The question here is which of 11 crystals that contain hafnium has a formation energy of -0.426 eV/atom, within 0.100 eV/atom. The formation energy was calculated with r2SCAN in VASP, for one candidate at a time.

From earlier calculations, the mean nearest-neighbour distance of each candidate is known. We list these values here.

```
candidate           mean nearest-neighbour distance (Å)
HfCd3 (I4/mmm)                                     3.01
Ca2ZrHfO6 (R3m)                                    2.09
HfTi2NbSi4 (Pmmm)                                  2.62
Ba3HfTi2O9 (Amm2)                                  2.11
HfSiGe2O8 (Immm)                                   1.85
HfTeS (R3m)                                        2.67
ZrHf2TiC2N2 (P3m1)                                 2.25
HfTi3Si8 (Amm2)                                    2.50
BaHfAl2O6 (I-42m)                                  2.01
HfS2 (fluorite)                                    2.68
HfTi2SiO8 (Pmmm)                                   1.90
```

For crystals that contain hafnium, earlier results indicate that the formation energy is mostly higher where the mean nearest-neighbour distance is larger. The choice of candidates follows this trend.

1. A first calculation for HfSiGe2O8 gives -2.527 eV/atom.
2. The value lies below the target. A crystal with a larger mean nearest-neighbour distance is therefore next: HfTi3Si8, whose mean nearest-neighbour distance is 2.50 Å. It gives -0.539 eV/atom.
3. Fitting a straight line to the last two results gives a mean nearest-neighbour distance of about 2.54 Å for the target. The next candidate is HfTi2NbSi4 (2.62 Å), the nearest one remaining, which gives -0.450 eV/atom.

With this result, the crystal is identified after three runs.